Objective: find the biaxial strain in the (001) plane at which the density of states near the Fermi level of Hf2Au (I4/mmm) reaches 0.41 states/eV per atom within 0.01 states/eV per atom. Each run is an LDA calculation in FLEUR. Structural relaxation was performed separately, with PBE. Runs are available only at the following settings: 0, +1.5, +3 and +4.5 %.

Run 1, at +4.5 %: 0.61 states/eV per atom. The initial run, at the outermost available setting, gave a value that is too high. One side of the range is left. +3 % is tried next and yields 0.48 states/eV per atom. A straight line through the two most recent results crosses the target at approximately +2.2 %. Calculated at +1.5 %: 0.41 states/eV per atom. This is within the tolerance, and the search ends.

Runs, in chronological order:

```
strain (%)  DOS within 0.2 eV of the Fermi level (states/eV per atom)
4.5                                                              0.61
3                                                                0.48
1.5                                                              0.41
```